For WMo3Se2S6 (P3m1), the volume per atom is to be brought to 18.75 Å³, within 0.07 Å³, by choosing the biaxial strain in the (0001) plane. Calculations with PBE+D3(BJ) in VASP at different settings settle the question. Calculations are available only at 0, +1.5, +3 and +4.5 %, so the answer has to be chosen from among these settings.

The search opens with a run at 0 %, which gives 17.89 Å³. We know that stretching a crystal usually gives it more volume. With the value so far too low, this tells us to continue with +3 %, and that run yields 18.79 Å³. This meets the target of 18.75 Å³ within the tolerance, which ends the search.